**Target mean nearest-neighbour distance for ZrTi4N5 (I4/m): scan of strain along [100] under uniaxial stress**

At which strain along [100] under uniaxial stress does the mean nearest-neighbour distance of ZrTi4N5 (I4/m) reach 2.109 Å within 0.001 Å? Determined by calculations with PBE in VASP 6.6.1. Runs are possible only at -2.4, -1.2, 0, +1.2 and +2.4 %.

At -1.2 % the value is 2.096 Å.

The value so far is too low. Since stretching a crystal usually moves its atoms apart, the next setting is 0 %, which gives 2.104 Å.

By a straight line through the last two runs, the target lies at about +0.7 %. Run at +1.2 %, the nearest available: 2.109 Å.

The search is complete after three runs, as this result lies within tolerance.

Below are all runs, in the order they were made.

| strain (%) | mean nearest-neighbour distance (Å) |
|---|---|
| -1.2 | 2.096 |
| 0 | 2.104 |
| 1.2 | 2.109 |